The question here is at which biaxial strain in the (001) plane the static permittivity of NaH (rock salt) reaches 9.6, within 0.1, and we answer it with PBE calculations in VASP 6.6.1. We're limited here, because the only settings available for a run are -1, 0, +1 and +2 %.

First we try 0 %. That gives 9.8. That's above the target. Since one run can't tell us the direction, we add a run at +1 %, which gives 10.2. We stepped the wrong way there. Going to -1 %, on the opposite side, gives 9.6. That is close enough, and with three runs made the search is finished.